Which pressure brings the change in volume per atom of Ni2CuSn (F-43m) to −3.22 %, within 0.20 %? The answer is sought with PBE in VASP 6.6.1. Calculations are available only at the following settings: 2, 4, 6 and 8 GPa.

A first calculation at 2 GPa yields −1.33 %. Starting at an extreme setting gave a value above the target. The remaining candidates therefore all lie on one side, and 4 GPa is tried next. The result is −2.55 %. Drawing a straight line through the last two results puts the target near 5.1 GPa. At the nearest setting, 6 GPa, the result is −3.69 %. The search ends without a match. Settings 4 GPa and 6 GPa are neighbours, and their results enclose the target of −3.22 %, yet both miss the tolerance. Closest is 6 GPa at −3.69 %. Linear interpolation places the target near 5.2 GPa.